Screening crystals of three elements for a target minimum direct gap

Among 10 crystals of three elements, we want one with a minimum direct gap of 3.185 eV, accepting a deviation of up to 0.090 eV. The candidates are run one by one with PBEsol in GPAW. We did not relax the structures with the same method. They had been relaxed with PBE before these calculations. The mean atomic mass is already known for each candidate and is listed in the table below.

| candidate | mean atomic mass (u) |
|---|---|
| Na2HCl (P4/mbm) | 21 |
| CdSnO3 (R32) | 56 |
| Al2InP3 (R3) | 44 |
| AlBN2 (P3m1) | 16 |
| Al2InN3 (Cm) | 35 |
| LuYO3 (cubic perovskite) | 62 |
| SnSiO4 (P-42_1m) | 35 |
| Ga2CdSe4 (I-4) | 81 |
| CdPbTe2 (R3m) | 144 |
| ZrSi5N8 (Pm) | 25 |

Among crystals of three elements, a higher mean atomic mass has mostly gone together with a smaller minimum direct gap in earlier results. That trend helps decide which candidate to try next.

Our first calculation was for Al2InP3. Its minimum direct gap is 1.718 eV. The target lies higher, so we went to a crystal with a lower mean atomic mass: AlBN2, at 16 u, which gives 4.752 eV. The result is above the target, which points to a crystal with a higher mean atomic mass. Next is Al2InN3 (35 u), giving 1.718 eV. From a linear estimate through the last two points, the target corresponds to a mean atomic mass near 26 u. The closest candidate left is ZrSi5N8, at 25 u, which yields 2.618 eV. The last two results define a straight line that reaches the target at a mean atomic mass of about 19 u. Among those left, Na2HCl is closest (21 u), and its result is 3.181 eV. This crystal is the one we were looking for, so the search stops here.